This entry tracks a search over biaxial strain in the (0001) plane for WSe2 (P6_3/mmc). The target is a density of 8.6 g/cm³ within 0.1 g/cm³, and each run uses PET-MAD-S 1.6+D3(BJ) in UPET 0.3.1. Only 0, +1, +2 and +3 % are available as settings for the runs.

A first run is made at 0 % and gives 9.1 g/cm³. Because stretching a crystal usually lowers its density, a value that is too high means stepping toward +1 %. Result: 8.9 g/cm³. Still short of the target, though the direction was right. Next is +2 %, with 8.8 g/cm³. That step went the right way but not far enough, so the next run goes further, to +3 %. It gives 8.6 g/cm³. This meets the tolerance. Search finished.